The aim was to find the pressure for which AlIr (CsCl type) has a mean nearest-neighbour distance of 2.593 Å, to a tolerance of 0.001 Å. Calculations were carried out with vdW-DF-C09 in SIESTA. Runs are available at 0, 2, 4, 6 and 8 GPa and at no other settings.

We began at 0 GPa, which yielded 2.601 Å. The next setting, 4 GPa, was selected on physical grounds: the value so far was too high, and pressure usually brings the atoms closer together. This run gave 2.587 Å. The last two results, joined by a straight line, point to about 2.3 GPa. A calculation at the nearest available setting, 2 GPa, gave 2.594 Å. The result is within the tolerance, and no further runs were needed. In total the search took three runs.